## Finding the pressure that gives ZnCO3 (R-3c) a target elastic constant C44

The task is to find the pressure at which ZnCO3 (R-3c) has an elastic constant C44 of 48 GPa, to within 1 GPa. The calculations use PBEsol in VASP. Only 0, 2.5, 5 and 10 GPa can be chosen as settings for a run.

We begin with 0 GPa, which gives 43 GPa.

The first run used a setting at one end of the range, and its value came out too low. That leaves only settings on one side, so the next run uses 5 GPa, which gives 52 GPa.

Fitting a straight line through the last two results gives about 2.8 GPa. The next run is at 2.5 GPa, as close as we can get, and it gives 48 GPa.

This matches the target of 48 GPa within the tolerance, so the search stops after three runs.